Finding a crystal with the right change in volume per atom among lanthanum-doped crystals

We have 9 lanthanum-doped crystals, and we want the one whose change in volume per atom comes to 3.3 %, give or take 0.2 %. Each candidate gets its own r2SCAN+SOC calculation in the unnamed code. From earlier calculations, we already know the distance to the site's neighbours of each candidate:

```
candidate,crystal structure,defect,mean distance to neighbours (Å)
Y5Si3,P6_3/mcm,"La-doped, cell of 32 atoms",3.1659
YC2,I4/mmm,"La-doped, cell of 24 atoms",2.7248
Ba2SiTe4,P2_1/m,"La-doped, cell of 28 atoms",3.3935
CaNbPd6,P4/mmm,"La-doped, cell of 32 atoms",2.9351
BaGa6Ir,P4/mmm,"La-doped, cell of 32 atoms",3.4093
YAl2,cubic Laves,"La-doped, cell of 24 atoms",3.3354
BaMoO3,cubic perovskite,"La-doped, cell of 40 atoms",2.7850
YB4,P4/mbm,"La-doped, cell of 40 atoms",2.8544
MoN,P6_3mc,"La-doped, cell of 32 atoms",2.4032
```

Earlier results give a useful rule for lanthanum-doped crystals: where the distance to the site's neighbours is larger, the change in volume per atom is mostly smaller. We let this guide the choice. Starting with La-doped Ba2SiTe4, the change in volume per atom is -2.2 %. This is below the target. The next crystal is La-doped MoN, whose distance to the site's neighbours of 2.4032 Å is smaller. It gives 4.6 %. The result exceeds the target. The next choice, La-doped YC2, has a larger distance to the site's neighbours of 2.7248 Å and gives 2.9 %. Let's take stock after three runs. Going by the results so far and the rule we used to steer the search, the crystal we want should have a distance to the site's neighbours between 2.4032 Å and 2.7248 Å. None of the candidates we haven't tried yet falls in that window, so the search ends here without a match. The closest we got was La-doped YC2, at 2.9 %.